Which strain along [001] under uniaxial stress gives CsCoCuS2 (I-4m2) a density of 5.201 g/cm³, within 0.006 g/cm³? Runs with PBEsol in VASP settle it. The available settings are 0, +1.5, +3 and +4.5 %, and no others can be run.

At 0 % the result is 5.243 g/cm³. So far the result is too high. Because stretching a crystal usually lowers its density, the search moves to +1.5 %, which gives 5.202 g/cm³. This is within the tolerance of the target, so the search ends.